For 8 crystals that contain cadmium, the task is to find one whose formation energy equals -0.8200 eV/atom within 0.0200 eV/atom, by calculating the formation energy of single candidates in the unnamed plane-wave code with LDA. The candidates and their previously known mean atomic masses are as follows.

| candidate | structure | mean atomic mass (u) |
|---|---|---|
| CdSn5Se6 | Cmm2 | 98.32 |
| ZnCdSe2 | P3m1 | 83.93 |
| Zn5CdS3O3 | P3m1 | 48.62 |
| Mg4ZnCdSe6 | P3m1 | 62.40 |
| MgCdSe2 | I-42d | 73.66 |
| CdPt2Se3 | P-3m1 | 123.25 |
| Mg2ZnCd2HgTe6 | C2 | 108.75 |
| Mg2Zn3CdSe6 | P31m | 69.25 |

The choice of candidates is guided by earlier results for crystals that contain cadmium, in which a higher mean atomic mass mostly goes with a higher formation energy.

CdSn5Se6 was calculated first and yielded -0.2997 eV/atom. As the last result is too high, Zn5CdS3O3, with a lower mean atomic mass (48.62 u), was calculated next and gave -1.1049 eV/atom. Joining the last two results by a straight line, the target corresponds to a mean atomic mass of approximately 66.21 u. The calculation for Mg2Zn3CdSe6, the nearest remaining candidate at 69.25 u, gave -0.8127 eV/atom. The value falls within the tolerance, so the search was stopped at this crystal.